### Protocol: setting the mean nearest-neighbour distance of SnPb4Se5 (R-3m) through the biaxial strain in the (0001) plane

Target: a mean nearest-neighbour distance of 3.024 Å for SnPb4Se5 (R-3m), within 0.001 Å, reached by adjusting the biaxial strain in the (0001) plane. Method: PBEsol, in VASP 6.6.1. Calculations are available only at the following settings: -1, -0.5, 0, +0.5 and +1 %.

We begin at 0 %, which yields 3.029 Å. The value so far is too high. Since stretching a crystal usually moves its atoms apart, the next run moves to -0.5 %, which gives 3.024 Å. That is within the tolerance, and no further run is needed.